Search over 11 films that contain palladium for a surface energy of 1.803 J/m², within 0.020 J/m². One EAM calculation per candidate, run in LAMMPS 22 Jul 2025. The table lists the mean nearest-neighbour distance of each candidate, taken from earlier calculations.

| candidate | crystal structure | film | mean nearest-neighbour distance (Å) |
|---|---|---|---|
| Co4Pd(010) | Immm | 3.5 Å | 2.4962 |
| PdPt3Mo2(110) | Pmm2 | 9.0 Å | 2.6869 |
| NiPd(001) | C2/m | 17.3 Å | 2.5612 |
| FeNi2Pd(100) | I4/mmm | 5.4 Å | 2.5357 |
| AgAu3Pd2(010) | C2/m | 12.8 Å | 2.7462 |
| FeCo2Pd(110) | P4mm | 3.7 Å | 2.4522 |
| PdPt(101) | P4/mmm | 6.7 Å | 2.6721 |
| Au3Pd(100) | C2/m | 14.1 Å | 2.7934 |
| Ni2PdPt(110) | Pmmm | 6.5 Å | 2.5402 |
| PdPt3(111) | Cu3Au type | 4.6 Å | 2.6379 |
| TaPd3(100) | I4/mmm | 7.9 Å | 2.6891 |

For films that contain palladium, earlier results link mean nearest-neighbour distance and surface energy: where the mean nearest-neighbour distance is larger, the surface energy is mostly lower. This sets the order of the search.

Run 1, Ni2PdPt(110): 1.957 J/m².

Above target. Next is NiPd(001), with a larger mean nearest-neighbour distance of 2.5612 Å: 1.814 J/m².

This crystal is the one that was looked for, and the search ends.